Our search covers 13 crystals that contain rubidium. The target is a formation energy of -0.4410 eV/atom with a tolerance of 0.1000 eV/atom. Each step is one calculation with r2SCAN in the unnamed code. The mean nearest-neighbour distance of each candidate has been calculated before. These results are collected below.

<table>
<tr><th>candidate</th><th>mean nearest-neighbour distance (Å)</th></tr>
<tr><td>Rb3CeF6 (Fm-3m)</td><td>2.552</td></tr>
<tr><td>RbLaSeO (Pmm2)</td><td>2.606</td></tr>
<tr><td>RbBiF6 (R-3)</td><td>2.124</td></tr>
<tr><td>RbTe2O6 (Fd-3m)</td><td>2.107</td></tr>
<tr><td>RbAgSe (half-Heusler)</td><td>3.125</td></tr>
<tr><td>RbLuTi2O6 (Amm2)</td><td>1.994</td></tr>
<tr><td>RbCuSe (half-Heusler)</td><td>3.050</td></tr>
<tr><td>RbLiTa2O6 (R32)</td><td>2.116</td></tr>
<tr><td>Rb3K3Bi2 (P-6m2)</td><td>3.691</td></tr>
<tr><td>Cs2Rb3KBr6 (Cmmm)</td><td>3.572</td></tr>
<tr><td>Rb2Ag2SiGeO6 (C2)</td><td>1.940</td></tr>
<tr><td>RbNbWO6 (Imma)</td><td>2.052</td></tr>
<tr><td>RbPF6 (R-3)</td><td>1.786</td></tr>
</table>

A trend from earlier results guides the choice. Among crystals that contain rubidium, those whose mean nearest-neighbour distance is larger mostly have a formation energy that is higher.

We begin with RbBiF6. Its formation energy comes out as -2.3995 eV/atom. The value is below the target. We therefore choose RbAgSe, which has a larger mean nearest-neighbour distance of 3.125 Å, and obtain -0.4615 eV/atom. This crystal meets the target of -0.4410 eV/atom. The search took two runs.